The aim here is to find the pressure that gives Co3RuSi8 (Cmmm) a density of 5.52 g/cm³ within 0.02 g/cm³. All calculations were done with r2SCAN in VASP 6.6.1. Only 0, 4, 8 and 12 GPa can be used as settings.

I started at 0 GPa, which gives 5.31 g/cm³. At this point the result was too low. It is known that pressure raises the density, so the next run used 4 GPa and gave 5.42 g/cm³. A linear estimate from the last two points gives about 7.6 GPa, so I chose the nearest available setting, 8 GPa. This yields 5.52 g/cm³. This falls within the tolerance, which ends the search after three runs.